### Finding the biaxial strain in its plane that gives MoS2 (single layer) a target mean nearest-neighbour distance

Target: a mean nearest-neighbour distance of 2.427 Å for MoS2 (single layer), within 0.001 Å. The setting varied is biaxial strain in its plane, and each run is carried out with MACE-MPA-0+D3(BJ) in MACE. The permitted settings are fixed at 0, +1, +2 and +4 %, and no other values can be requested.

The first run, at 0 %, gives 2.414 Å.

Because stretching a crystal usually moves its atoms apart and the current value is too low, the workflow selects +1 % as the next setting. It returns 2.421 Å.

A linear estimate from the last two results puts the target at roughly +1.9 %, so the next run is at +2 %. It gives 2.428 Å.

As this falls within the tolerance, the search is complete after three runs.